Selection of a crystal of prescribed net spin moment per atom from films that contain iron

Which of 13 films that contain iron has a net spin moment per atom of 2.204 μB (tolerance 0.060 μB)? Candidates are evaluated sequentially with PBEsol in SIESTA. For each candidate, the density of states near the Fermi level is available from earlier calculations and is given in the table below.

```
candidate      crystal structure                     film  DOS within 0.2 eV of the Fermi level (states/eV per atom)
LaFeGe3(100)                I4mm                    4.3 Å                                                       0.75
Fe2CoAu(110)                Pmmm                    6.4 Å                                                       1.15
LiFeO2(001)             I4_1/amd                    6.1 Å                                                       0.37
FePd3(111)            Cu3Au type                    8.8 Å                                                       0.80
MnFe3(110)                P4/mmm                    3.9 Å                                                       1.06
FeNiCuO3(001)                  –  13 Å, Cu at the surface                                                       0.62
MnFe2Co(110)                P4mm                    5.9 Å                                                       1.31
MnFe2Ni3(110)               Pmmm                    8.1 Å                                                       0.90
HfFeCo2(110)                   –   9 Å, Fe at the surface                                                       0.89
FeCoPd(110)                 I4mm                    3.9 Å                                                       1.15
Fe2Ni(110)                I4/mmm                    5.2 Å                                                       1.07
FeCo2Si(110)             Heusler                    7.8 Å                                                       0.60
Fe2Co(100)                  Fmmm                    4.2 Å                                                       1.32
```

Earlier results for films that contain iron show that a higher density of states near the Fermi level mostly accompanies a larger net spin moment per atom. This trend guides the choice of candidates.

The first candidate, FeNiCuO3(001), gives a net spin moment per atom of 1.053 μB.

The value falls short of the target. Fe2Ni(110), whose density of states near the Fermi level is higher at 1.07 states/eV per atom, is calculated next. It gives 2.078 μB.

The result is too low. Next is a crystal with a higher density of states near the Fermi level: Fe2CoAu(110), with 1.15 states/eV per atom. It gives 1.826 μB.

Fe2CoAu(110) departs from the assumed trend, so factors other than density of states near the Fermi level also contribute. The search continues. Since the value is too low, I move to MnFe2Co(110), whose density of states near the Fermi level is higher at 1.31 states/eV per atom. The result is 2.178 μB.

With this result, the crystal matching the target of 2.204 μB is found.